## Matching a set density within a group of crystals that contain copper

Which of 11 crystals that contain copper has a density of 4.04 g/cm³, within 0.30 g/cm³? The density is calculated for one candidate at a time, with PET-MAD-S 1.6 in UPET. The table lists the candidates with their known mean atomic mass.

```
candidate   structure  mean atomic mass (u)
Hf2AlCu       Heusler                111.88
ScCu2          I4/mmm                 57.35
Cu3SbS4          Amm2                 55.08
In5CuSe8        P-42m                 90.67
TiZnCu2S4       I-42m                 46.07
CuBiSe2           R3m                107.62
Ti3Cu2W        P4/mmm                 75.76
LiInCuS3         Imm2                 46.91
LaCuSb2        P4/nmm                111.49
In2CuAg          Pmm2                100.26
CuAu3      Cu3Au type                163.61
```

Earlier results for crystals that contain copper suggest a rule. A higher mean atomic mass mostly comes with a higher density. Candidates were chosen with this in mind.

1. The first calculation, for CuAu3, gives 16.71 g/cm³.
2. This lies above the target. A lower mean atomic mass is needed. TiZnCu2S4 has 46.07 u and gives 4.07 g/cm³.

This crystal is the one sought. The search needed two runs in total.